Among 11 crystals that contain indium, one with a volume per atom of 34.360 Å³ is sought. The tolerance is 0.800 Å³. Candidates are calculated one after the other with r2SCAN in the unnamed code.

Each candidate's mean atomic mass is given in the following table.

| candidate | mean atomic mass (u) |
|---|---|
| AlGaIn2Sn8P4 (P-6m2) | 87.5 |
| Al5In2Sb3AsP3 (Cm) | 64.1 |
| Zn3AlInO6 (R3m) | 39.4 |
| InAlSb2 (Pmn2_1) | 96.3 |
| AlGaInP3 (P1) | 50.7 |
| In2TeS (Fmmm) | 97.3 |
| ScGaIn2O6 (P-6m2) | 44.0 |
| GaIn4Sb5 (I-4m2) | 113.8 |
| AlInAs2 (R3m) | 72.9 |
| LiIn2BiSeS (Imm2) | 92.8 |
| In2NiAg (C2/m) | 99.1 |

Earlier results for crystals that contain indium show a trend. Those with a higher mean atomic mass mostly have a larger volume per atom. This guides the choice. The rule applies only to crystals that contain indium. Al5In2Sb3AsP3 is calculated first. Its volume per atom is 25.718 Å³. The result is too low. Next comes LiIn2BiSeS, with a higher mean atomic mass of 92.8 u. Its value is 28.679 Å³. That is too low. The next candidate has a higher mean atomic mass. It is GaIn4Sb5, with a mean atomic mass of 113.8 u. It gives 33.940 Å³. This is the crystal sought. The search is complete.